At which pressure does the lattice parameter a of Si9Pb (R3m) reach 3.860 Å, within 0.005 Å? Calculations with PBE in CP2K are used to answer this. Calculations are available at 0, 2, 4 and 6 GPa and at no other settings.

We begin at 0 GPa, where the calculation yields 3.958 Å. With the current result too high, the next step follows from the fact that pressure usually shortens the lattice parameters. That step is 2 GPa, and its value is 3.923 Å. Drawing a straight line through the two latest points, one expects the target at roughly 5.6 GPa. At 6 GPa, the nearest setting available, the calculation gives 3.863 Å. That is close enough to the target of 3.860 Å, so no further run is needed.